### Screening crystals of the NiAs type for a crystal with a given maximum lasting d-shell moment

We search 13 crystals of the NiAs type for a maximum lasting d-shell moment of 0.26 μB, within 0.01 μB, running PBEsol+DMFT in w2dynamics 1.1.5 on the bands of Quantum ESPRESSO 7.5 for one candidate at a time. Structural relaxation was done beforehand, with r2SCAN. The calculations assume a paramagnet at 600 K. The table below lists the maximum instantaneous d-shell moment for each candidate, taken from earlier calculations.

| candidate | max. instantaneous moment of a d shell (μB) |
|---|---|
| RhPb | 1.143 |
| TiSi | 1.645 |
| PdSn | 0.712 |
| TiTe | 1.768 |
| RhSn | 1.129 |
| NiSn | 0.970 |
| TiGe | 1.559 |
| CoSi | 1.325 |
| VS | 1.968 |
| TiN | 1.401 |
| CoS | 1.415 |
| TiSn | 1.601 |
| TiS | 1.621 |

Earlier results for crystals of the NiAs type point to a trend. A larger maximum instantaneous d-shell moment mostly comes with a larger maximum lasting d-shell moment, so we pick candidates accordingly.

For NiSn, the first crystal calculated, the maximum lasting d-shell moment is 0.04 μB.

The result is below the target, which points to a crystal with a larger maximum instantaneous d-shell moment. For CoS, with a maximum instantaneous d-shell moment of 1.415 μB, the value obtained is 0.28 μB.

The linear estimate from the last two results points to a maximum instantaneous d-shell moment near 1.378 μB. The nearest remaining crystal is TiN (1.401 μB), which gives 0.09 μB.

The search comes up empty this time. Every result so far, together with the rule we followed, points to a maximum instantaneous d-shell moment between 1.401 μB and 1.415 μB for the wanted crystal. Yet no untried candidate has a value in that window. CoS came closest, with 0.28 μB.